Of 10 crystals that contain zinc, the aim was to identify one with a formation energy of -0.9065 eV/atom, to within 0.0200 eV/atom. The formation energy was obtained with PET-OMat-S+D3(BJ) in UPET 0.3.1, candidate by candidate. The search made use of the mean atomic mass, known for every candidate, as listed in the following table.

| candidate | structure | mean atomic mass (u) |
|---|---|---|
| ZnHg4Te5 | Imm2 | 150.57 |
| ZnCdSeS | I2_12_12_1 | 72.21 |
| Zn5TeSeS3 | Imm2 | 62.97 |
| ZnHgTeSe | P3m1 | 118.14 |
| Zn6P3BrCl2 | P31m | 53.00 |
| ZnHg2SeS2 | P3m1 | 101.61 |
| Mg3Zn5Te2Se6 | P1 | 70.55 |
| Zn2Al2S5 | P-3m1 | 38.34 |
| Zn3HgSe4 | P3m1 | 89.08 |
| Zn4CdSe5 | I-4m2 | 76.88 |

Earlier results for crystals that contain zinc showed that those with a higher mean atomic mass mostly had a higher formation energy, and this guided the choice of candidates.

1. The calculation for ZnCdSeS, the first candidate, gave -0.6736 eV/atom.
2. The value exceeded the target, and Zn6P3BrCl2, whose mean atomic mass of 53.00 u was lower, was calculated next. It gave -0.4599 eV/atom.
3. Against the rule of thumb, the result for Zn6P3BrCl2 lay further from the target than before. The mean atomic mass therefore did not account for everything, and the search proceeded. As the result lay above the target, Zn2Al2S5 was taken next for its lower mean atomic mass of 38.34 u, and it gave -0.9085 eV/atom.

This crystal therefore matched the target of -0.9065 eV/atom, and the search was complete after three runs.